Calculations with r2SCAN+rVV10 in the unnamed code are used to identify, among 9 crystals of space group R32 that contain oxygen, a crystal with a formation energy of -3.31 eV/atom, within 0.08 eV/atom. Candidates are taken one at a time. Earlier calculations give the following values of volume per atom for the candidates.

```
candidate  volume per atom (Å³)
GeSnO3                    12.29
SrGeO3                    12.56
SrHfAl2O6                 10.09
BaHfAl2O6                 10.72
HfAl2PbO6                 10.34
PbGeO3                    12.77
BaGeO3                    13.87
CaHfAl2O6                  9.70
MgHfAl2O6                  9.29
```

In selecting candidates, use was made of the observation that crystals of space group R32 that contain oxygen with a larger volume per atom mostly have a higher formation energy, according to earlier results.

1. The first calculation, for CaHfAl2O6, yields a formation energy of -3.41 eV/atom.
2. The result lies below the target, so SrHfAl2O6, whose volume per atom is larger at 10.09 Å³, is calculated next. It yields -3.35 eV/atom.

As the result lies within the tolerance, the search ended with this crystal.